The aim is to find, among 13 crystals that contain carbon, a crystal whose density is 4.71 g/cm³ within 0.30 g/cm³. We use PBE in GPAW and calculate one candidate at a time. The mean atomic mass is already known for every candidate and is listed below.

| candidate | structure | mean atomic mass (u) |
|---|---|---|
| Co2CS | Pmn2_1 | 40.48 |
| TiTaNbC3 | Imm2 | 59.63 |
| Si3GeC4 | Pm-3m | 25.62 |
| Nb4AlGaC2 | P-6m2 | 61.54 |
| KB2C6 | Amm2 | 14.75 |
| V4ZnPbC2 | P-6m2 | 62.55 |
| Si12SnC3 | P3m1 | 30.74 |
| Ta2NbMoC4 | Cmm2 | 74.85 |
| TaWC2 | P3m1 | 97.20 |
| Sc2C | P-3m1 | 33.97 |
| Nb2MoCN2 | P3m1 | 53.63 |
| TiSi2GeSn2C2 | P3m1 | 54.76 |
| Si6GeC | R3 | 31.64 |

In earlier results for crystals that contain carbon, a higher mean atomic mass usually came with a higher density. The search makes use of this.

The first candidate is TaWC2, and its density comes out as 11.96 g/cm³. The result is above the target. Next is Co2CS, with a lower mean atomic mass of 40.48 u, which gives 6.05 g/cm³. A straight line through the last two points reaches the target at a mean atomic mass near 27.62 u. The best match left is Si3GeC4, with a mean atomic mass of 25.62 u, which gives 4.74 g/cm³. This is the crystal we were after, which ends the search after three runs.